For SnS2 (P4_2/nmc), what share of S replaced by Te gives a density of 5.34 g/cm³ within 0.09 g/cm³? Calculations with r2SCAN+D3(BJ), done in the unnamed plane-wave code, will tell us. The available settings are 0, 12.5, 50, 75 and 100 %. Any answer therefore has to be one of these values.

At 100 %, the starting point, the calculation yields 5.65 g/cm³.
We started at the edge of the range of settings. That result was too high, which left only the settings on one side as candidates. Of these, 50 % came next, with a result of 4.98 g/cm³.
Assuming the result changes linearly through the last two runs, the target lies at about 77 %. Using the nearest possible setting, 75 %, we obtain 5.28 g/cm³.
That is close enough to the target of 5.34 g/cm³, and no further runs were needed. In total the search took three runs.